The target is a density of 7.89 g/cm³ for Ba3HfSn2O9 (P4/mmm), within 0.02 g/cm³, and the setting to be found is the biaxial strain in the (001) plane. All runs use r2SCAN in VASP 6.6.1. Only the settings -3, -2, -1 and 0 % can be used for the calculations.

The first run, at 0 %, gives 7.55 g/cm³. The value so far is too low. Since stretching a crystal usually lowers its density, the next run moves to -1 %, which gives 7.66 g/cm³. From the last two runs, a linear estimate places the target near -3.1 %. The run at -3 %, the nearest available setting, gives 7.88 g/cm³. This is within the tolerance, so the search ends here after three runs.